One at a time, 11 crystals of space group R-3c are calculated with r2SCAN in VASP 6.6.1 until one shows a minimum direct gap of 2.64 eV, within 0.20 eV.

Values of the volume per atom for all candidates are available from earlier calculations and appear below.

| candidate | volume per atom (Å³) |
|---|---|
| SrSnO3 | 13.342 |
| YAlO3 | 10.088 |
| Al2O3 | 8.479 |
| LaAlS3 | 20.463 |
| In2O3 | 12.815 |
| NiCO3 | 8.915 |
| TlPbBr3 | 37.960 |
| Ga2O3 | 9.716 |
| AlF3 | 10.694 |
| ScBiO3 | 13.191 |
| Li2Ta4O11 | 12.065 |

Among crystals of space group R-3c, a larger volume per atom has mostly gone with a smaller minimum direct gap in earlier results, and this guides the search.

The first candidate is Al2O3, and its minimum direct gap comes out as 7.18 eV.

That is too high, so a crystal with a larger volume per atom comes next: LaAlS3, whose volume per atom is 20.463 Å³. It gives 1.78 eV.

Since the result is too low, the next candidate has a smaller volume per atom. This is SrSnO3, at 13.342 Å³, and it gives 2.68 eV.

Since this is within the tolerance of the target value, this crystal is the one that was looked for, found after three runs.